The aim is a volume per atom of 19.967 Å³ for Si5Ge (Imm2), within 0.080 Å³. The pressure required is searched for with PET-OMat-S in UPET. No settings other than 0, 2, 4, 6 and 8 GPa were considered in the runs.

The first calculation, at 0 GPa, results in 20.884 Å³. So far the value is too high. 2 GPa is tried next, since pressure lowers the volume per atom. It gives 20.409 Å³. From the last two runs, a straight line suggests about 3.9 GPa. The closest setting available is 4 GPa, which yields 19.978 Å³. With this, the tolerance is satisfied. In total, three runs were made.